Question: which of 13 crystals of three elements has a minimum direct gap of 1.79 eV, within 0.20 eV? The minimum direct gap is calculated with HSEsol in VASP, one candidate at a time. Before these calculations, the crystal structures had been relaxed with r2SCAN. The table gives the known mean atomic mass for every candidate.

```
candidate	mean atomic mass (u)
GaIn2As3 (Imm2)	87.35
GaInP2 (P-4m2)	61.62
Sc5InN6 (P4/mmm)	35.30
NaLi2Sb (Heusler)	39.66
Sc5InN6 (Cmmm)	35.30
ZnSnO3 (R-3)	46.42
RbZnF3 (cubic perovskite)	41.57
HfGaAu (half-Heusler)	148.39
YIn2N3 (C2/c)	60.09
NaLiO2 (P6_3/mmc)	15.48
GaIn3Te4 (I422)	115.57
Mg3Ti2O7 (Cmc2_1)	23.39
SiGe2Sn (P-4m2)	73.01
```

Since a higher mean atomic mass has mostly meant a smaller minimum direct gap for crystals of three elements in earlier results, the next candidate is picked by its mean atomic mass.

The first candidate, NaLiO2, gives 4.36 eV. The result is too high. Next comes YIn2N3, whose mean atomic mass is higher (60.09 u). It gives 1.99 eV. That matches the target of 1.79 eV, so this is the crystal sought, found after two runs.